**Search over the thickness of a film with (001) faces for a target density of states near the Fermi level of CoNi (Pmmn)**

At which thickness of a film with (001) faces does the density of states near the Fermi level of CoNi (Pmmn) come to 1.187 states/eV per atom, within 0.010 states/eV per atom? This is determined with PBEsol in SIESTA 5.4.2. Calculations are available for 4.3, 8.5, 12.8 and 17.1 Å only.

The first calculation, at 12.8 Å, results in 1.220 states/eV per atom.

Too high a value is obtained, so a second run is made at 8.5 Å to establish the direction. The result is 1.326 states/eV per atom.

A step in the wrong direction was made, and the search therefore continues at 17.1 Å, on the other side, giving 1.188 states/eV per atom.

The target is thus met within the tolerance after three runs.

The table below gives every run in the order performed.

```
thickness (Å)	DOS within 0.2 eV of the Fermi level (states/eV per atom)
12.8	1.220
8.5	1.326
17.1	1.188
```